### Going through crystals of space group C2/m that contain silicon to match a minimum direct gap

Let's search 11 crystals of space group C2/m that contain silicon for one whose minimum direct gap comes to 0.46 eV, within 0.03 eV, calculating one candidate at a time with LDA in CP2K 2026.2. The table below lists the volume per atom of each candidate, known from earlier calculations.

```
candidate   volume per atom (Å³)
Zn3SiGe2N6                 8.953
SiGe7                     21.502
Si5Ge                     19.885
Si4Ge                     19.963
Si3Sn2                    24.215
Si4Sn                     21.852
Si                        20.316
Si3Ge                     20.064
SiSn                      25.633
Cd3SiGe2N6                10.418
SiGe                      20.600
```

Going by earlier results for crystals of space group C2/m that contain silicon, those whose volume per atom is larger mostly have a minimum direct gap that is smaller. That steers the next pick.

The search opens with SiGe, with a minimum direct gap of 0.83 eV. The result exceeds the target, and the search turns to a larger volume per atom. The choice is Si3Sn2, at 24.215 Å³, which yields 0.33 eV. Drawing a straight line through these two points, the target falls near a volume per atom of 23.275 Å³. Closest among the remaining crystals is Si4Sn (21.852 Å³), which gives 0.48 eV. That matches 0.46 eV, so the search ends here after three runs.